Task: among 14 crystals of space group C2/m, find one with a Young's modulus of 71 GPa, within 10 GPa. I compute one candidate at a time, using MACE-MPA-0 in MACE 0.3.16.

The volume per atom of every candidate is already known from earlier calculations. I list them here.

| candidate | volume per atom (Å³) |
|---|---|
| Na4PtRuSb4 | 25.782 |
| VInCd2O6 | 12.160 |
| ScAlIn2N4 | 11.518 |
| Hf4Al6AgAu | 17.615 |
| TaNb3O8 | 12.185 |
| Ta2NbAl9 | 15.312 |
| ScZnAu6 | 17.797 |
| Sc7AlN8 | 11.154 |
| MnCrB8 | 7.463 |
| Mg3CdO4 | 10.676 |
| Fe3NiAg2Pt6 | 14.799 |
| Zr2Hf4NbN7 | 11.784 |
| Li5TaS5 | 18.452 |
| BaZrAl8 | 20.761 |

Among crystals of space group C2/m, a larger volume per atom has mostly gone with a lower Young's modulus in earlier results. This guides my choice. I begin with MnCrB8 and get a Young's modulus of 504 GPa. The result is above the target, so the next pick has a larger volume per atom. That is Na4PtRuSb4, with 25.782 Å³, and it gives 30 GPa. Too low a result was obtained, and the next candidate, BaZrAl8, was picked for its smaller volume per atom of 20.761 Å³. Its result is 71 GPa. This crystal meets the target. Done after three runs.